The task is to pick from 15 films with (100) faces the one whose ionisation energy comes within 0.1 eV of 5.3 eV. Calculations with PBE in GPAW are run for one candidate at a time. From earlier calculations we have the mean nearest-neighbour distance for each candidate. These values are shown below.

\begin{tabular}{lrrr}
\hline
candidate & crystal structure & film & mean nearest-neighbour distance (Å) \\
\hline
Al2GaAs3(100) & I-4m2 & 8.1 Å & 2.466 \\
Cs2PdI6(100) & I4/mmm & 4.6 Å & 2.996 \\
YTeF(100) & P4/nmm & 12.2 Å & 2.545 \\
ZrGeO4(100) & I-4m2 & 7.7 Å & 1.881 \\
Na5I2Cl3(100) & C2/m & 6.1 Å & 2.689 \\
Bi2Se3(100) & Pnma & 5.8 Å & 2.767 \\
Mg2Ti3O8(100) & C2/m & 14.6 Å & 1.943 \\
NbSi2BiO8(100) & I-4m2 & 3.4 Å & 1.726 \\
K2S3(100) & Cmc2\_1 & 11.0 Å & 2.522 \\
KLaTi2O6(100) & I-42m & 8.3 Å & 2.015 \\
In2SeS2(100) & C2 & 9.9 Å & 2.545 \\
YNbO4(100) & P2\_1 & 15.6 Å & 1.995 \\
RuTeSe(100) & Pmn2\_1 & 9.8 Å & 2.476 \\
CsRbGa2S4(100) & C2 & 14.1 Å & 2.585 \\
CsGaS2(100) & C2/c & 10.7 Å & 2.597 \\
\hline
\end{tabular}

For films with (100) faces, earlier results indicate that mean nearest-neighbour distance and ionisation energy mostly run against each other. A larger mean nearest-neighbour distance tends to mean a smaller value of ionisation energy, and we let this steer the search.

1. The search opens with Mg2Ti3O8(100), whose ionisation energy is 5.8 eV.
2. This is too high, so we turn to a crystal with a larger mean nearest-neighbour distance: KLaTi2O6(100), whose mean nearest-neighbour distance is 2.015 Å. It gives 5.9 eV.
3. Contrary to our rule of thumb, KLaTi2O6(100) takes us further from the target. Clearly the mean nearest-neighbour distance does not decide everything, and the search goes on. Since the result is too high, we choose RuTeSe(100), whose mean nearest-neighbour distance of 2.476 Å is larger. The calculation gives 4.9 eV.
4. We are below the target and therefore move to a smaller mean nearest-neighbour distance. For Al2GaAs3(100), at 2.466 Å, we find 5.2 eV.

This crystal is therefore the one we were looking for.